Workflow record: lattice parameter a of Si5GeN8 (Pm) controlled by share of Si replaced by Sn

For Si5GeN8 (Pm), the share of Si replaced by Sn was sought at which the lattice parameter a equalled 8.6781 Å to within 0.0100 Å. The runs used PBE in the unnamed plane-wave code. The set of settings at which runs could be made was restricted to 0, 20, 60, 80 and 100 %.

The search began at 20 %, which gave 7.9661 Å. As the value fell short of the target and one run could not show the direction, a second run was made at 60 %. It returned 8.4325 Å. A linear estimate from the last two runs put the target at about 81 %, so the next run was made at the nearest available setting, 80 %. It gave 8.6785 Å. The target was reached at 80 %, with 8.6785 Å, after three runs.

All runs were recorded in the following table in the sequence in which they were made.

```
share replaced (%)   a (Å)
20                  7.9661
60                  8.4325
80                  8.6785
```